# The lattice parameter a of MgTe2 (Pa-3) as a function of share of Mg replaced by Ca, with a search for a target value

I look for the share of Mg replaced by Ca at which the lattice parameter a of MgTe2 (Pa-3) comes to 7.2343 Å, within 0.0200 Å, using PBEsol in GPAW 26.7.0. I could only run the calculations at 0, 25, 50, 75 and 100 %.

The run at 0 % comes first and gives 6.9911 Å.

The first run uses the setting at one end of the range and gives a value that is too low. Only settings on one side remain, so 50 % comes next. It gives 7.2223 Å. It meets the target of 7.2343 Å within the tolerance, so I made no further runs.